We screen 11 crystals of space group P-62m for a maximum zone-centre phonon frequency without LO shift of 426.61 cm⁻¹, with a tolerance of 6.00 cm⁻¹. Each calculation uses PBEsol in the unnamed code and treats a single candidate.

Earlier calculations give the mean nearest-neighbour distance of each candidate, as listed below.

```
candidate	mean nearest-neighbour distance (Å)
ThCs2F6	2.4735
Zr3Al3Ag2Pd	2.6661
Ti3Nb3SiGe2	2.5799
TiNbSi	2.5623
Pd2Si	2.4557
ScPdSi	2.5881
CaF2	2.3296
TiTaGe	2.5867
YCdPd	2.8401
Ta6As5P	2.5680
Nb6As5P	2.5751
```

Among crystals of space group P-62m, those with a larger mean nearest-neighbour distance mostly have a lower maximum zone-centre phonon frequency without LO shift, according to earlier results. The search uses this trend. Pd2Si is calculated first. The result is 367.37 cm⁻¹. The result is too low. We therefore pick a crystal with a smaller mean nearest-neighbour distance: CaF2, at 2.3296 Å. It gives 423.88 cm⁻¹. This crystal is therefore the one sought, and the search ends.